**Pressure needed for a given Fermi velocity in PtIr (C2/m)**

We search for the pressure that brings the Fermi velocity of PtIr (C2/m) to 3.94 ×10⁵ m/s. The tolerance is 0.01 ×10⁵ m/s. All runs use PBE in FLEUR MaX-R8.1. Calculations can be done for 0, 2, 4, 6 and 8 GPa and for no other setting.

The first run, at 0 GPa, gives 3.87 ×10⁵ m/s.

The first run sat at the edge of the available settings. Its value came out too low. All remaining candidates lie on one side, and 4 GPa is next. It yields 3.94 ×10⁵ m/s. This is close enough to the target of 3.94 ×10⁵ m/s. The search is complete.